## Finding the pressure that gives SrSnS3 (R3m) a chosen mean nearest-neighbour distance

We want the pressure at which SrSnS3 (R3m) has a mean nearest-neighbour distance of 2.733 Å, within 0.002 Å. To find it, runs are made with PBE in GPAW. Only the settings 0, 1, 2 and 3 GPa are available for calculation.

We begin at 0 GPa, which gives 2.764 Å. The current value is too high. It is known that pressure usually brings the atoms closer together, so the appropriate next step is 2 GPa, for which the value is 2.743 Å. A linear estimate from the last two runs puts the target at roughly 3.0 GPa. We therefore run at 3 GPa, the closest available setting, and obtain 2.733 Å. The value lies inside the tolerance, so the search finishes with three runs.